Using PBEsol in the unnamed plane-wave code, we searched for the share of Ge replaced by Si giving a band gap of 0.49 eV for ZrMnIrGe (F-43m), to within 0.01 eV. The available runs covered 0, 33.3, 66.7 and 100 % and no other settings.

Starting at 33.3 %, we obtained 0.40 eV. As the value was too low and the direction unclear, we made a second run at 100 %. The result was 0.56 eV. A straight line through the last two runs reached the target at about 71 %. The nearest available setting was 66.7 %, which gave 0.48 eV. This met the target of 0.49 eV within the tolerance after three runs in total.

All runs are collected in the following table in the order they were carried out.

| share replaced (%) | band gap (eV) |
|---|---|
| 33.3 | 0.40 |
| 100 | 0.56 |
| 66.7 | 0.48 |